The target is a density of 6.56 g/cm³ for Mo6PbSe4S4 (P-1). A deviation of up to 0.01 g/cm³ is acceptable. We change the biaxial strain in the (001) plane and calculate with PBE in VASP 6.6.1. Keep in mind that only a few settings are available. They are -0.5, 0, +0.5 and +1 %.

We begin at 0 %. The first run gives 6.60 g/cm³.

The current value is too high. Here the physics helps, since stretching a crystal usually lowers its density. The next setting is therefore +1 %. It gives 6.51 g/cm³.

A straight line through the two latest points crosses the target at roughly +0.44 %. So we go to +0.5 %, the nearest setting. This gives 6.56 g/cm³.

This value lies within the tolerance. The search ends after three runs.